## Finding the strain along [001] under uniaxial stress at which Ti4CN3 (Cmmm) reaches a target density

The aim is to find the strain along [001] under uniaxial stress at which Ti4CN3 (Cmmm) has a density of 5.168 g/cm³, to within 0.005 g/cm³. I use PBE in VASP. I can run calculations only at the following settings: 0, +1.2, +2.4 and +3.6 %.

My first run is at 0 %. It gives 5.236 g/cm³.

My current result is too high, and stretching a crystal usually lowers its density. I therefore chose +2.4 % and obtained 5.166 g/cm³.

It matches the target of 5.168 g/cm³ within the tolerance. Search complete.

I estimate by interpolation that exactly 5.168 g/cm³ corresponds to about +2.33 %.